The task is to pick out, from 10 films that contain chlorine, a crystal whose ionisation energy is 8.56 eV within 0.07 eV. Candidates are run one after another with HSE06@PBE in GPAW. Structures were relaxed beforehand with PBE.

Table of band gaps for the candidates, taken from earlier calculations:

| candidate | crystal structure | film | band gap (eV) |
|---|---|---|---|
| LiCl(11-20) | wurtzite | 13.7 Å | 7.11 |
| KCl(110) | CsCl type | 16.3 Å | 5.48 |
| CsClO3(100) | Pmn2_1 | 13.1 Å | 6.55 |
| Li4Cl3F(10-10) | – | 14 Å, F at the surface | 6.99 |
| Li3AgBrCl3(100) | I4mm | 12.9 Å | 4.07 |
| Ca2NCl(11-20) | P-3m1 | 7.2 Å | 1.77 |
| CaClF(11-20) | P6_3/mmc | 7.8 Å | 6.85 |
| Cs2PbCl6(111) | Fm-3m | 12.5 Å | 2.69 |
| K3BrCl2(11-20) | P-6m2 | 8.9 Å | 5.30 |
| BaClF(100) | P4/nmm | 4.4 Å | 6.89 |

Within films that contain chlorine, earlier results suggest that a larger band gap mostly means a higher ionisation energy. Candidates picked with that in mind.

1. First candidate: CaClF(11-20), ionisation energy 8.29 eV.
2. Going to a larger band gap because the value is too low: LiCl(11-20), band gap 7.11 eV, result 8.60 eV.

Match found: this is the crystal that was looked for. Search closed.